**Biaxial strain in the (001) plane as a control on the strain normal to the plane of Au6PdPt (P4/mmm)**

At which biaxial strain in the (001) plane would the strain normal to the plane of Au6PdPt (P4/mmm) come to −1.96 %, within 0.40 %? We answered this with MACE-MPA-0 runs in MACE 0.3.16. The search was limited to the settings for which runs were possible, namely -2.4, -1.2, +1.2 and +2.4 %.

At −2.4 %, the first result was 3.70 %.

The value was too high. Since a crystal that is stretched in a plane usually gets thinner across it, the next run used +1.2 %, which gave −1.86 %. That result lay close enough to the target of −1.96 %, so no further runs were made.